Which of the crystals that contain tantalum has the wanted maximum zone-centre phonon frequency without LO shift

This record follows a search through 10 crystals that contain tantalum for a maximum zone-centre phonon frequency without LO shift of 223 cm⁻¹, within 20 cm⁻¹. Each candidate is calculated in turn with PBEsol, using VASP.

For each candidate, the volume per atom from earlier calculations is as follows.

| candidate | structure | volume per atom (Å³) |
|---|---|---|
| TaWGe4 | P4/mmm | 15.38 |
| TaNbAs2 | Imm2 | 17.12 |
| Ta2Ru | I4/mmm | 16.21 |
| TiTaAlRu | P4mm | 15.63 |
| TaCu2Rh | P4/mmm | 13.56 |
| TiTaN | P3m1 | 12.60 |
| TaP | I4_1md | 15.46 |
| TaFeSb | half-Heusler | 17.01 |
| Li2TaAsO6 | R-3 | 9.64 |
| Ta2PbBi2O9 | I4/mmm | 13.44 |

Earlier results for crystals that contain tantalum show that those with a larger volume per atom mostly have a lower maximum zone-centre phonon frequency without LO shift. This guides the choice of the next candidate.

1. For the first candidate, Li2TaAsO6, the maximum zone-centre phonon frequency without LO shift comes out as 870 cm⁻¹.
2. The result lies above the target, so the search moves to a larger volume per atom. TiTaAlRu, at 15.63 Å³, gives 291 cm⁻¹.
3. A linear estimate from the last two results points to a volume per atom of about 16.33 Å³. The closest candidate left is Ta2Ru, at 16.21 Å³. It gives 204 cm⁻¹.

This crystal is the one the search was for. It took three runs to find it.